Among 13 crystals that contain indium, one with a shear modulus of 22.2 GPa, within 2.0 GPa, is sought. Calculations use SevenNet-0 in SevenNet 0.13.0, one candidate per run.

Earlier calculations provide the following formation energies for the candidates.

```
candidate   structure  formation energy (eV/atom)
AlGaInP3           Cm                       -0.43
In3SbAsP         Imm2                       -0.16
ZrTiInN         P-6m2                       -1.10
In6SbAs4P          Cm                       -0.20
CuInS2       P6_3/mmc                       -0.37
Sc4InN5           R3m                       -1.34
InBP2            P3m1                        0.13
Zn2AlIn3O8       R-3m                       -1.77
YScAlInN4          Cm                       -1.09
Al3InP4         P-43m                       -0.54
Sc3GaInN5         R3m                       -1.11
Ba2NbInO6      P4/mmm                       -2.54
In2SeS         Pmn2_1                       -0.49
```

Earlier results for crystals that contain indium mostly pair a higher formation energy with a lower shear modulus. The next candidate is chosen on that basis. Candidate one, Zn2AlIn3O8, yields 55.6 GPa. The value is too high. Al3InP4, whose formation energy is higher at -0.54 eV/atom, gives 33.1 GPa. Estimating linearly, the target corresponds to a formation energy of about 0.06 eV/atom. InBP2, at 0.13 eV/atom, is run next and gives 21.9 GPa. That meets the target within the tolerance. This crystal is the one sought, and the search ends here.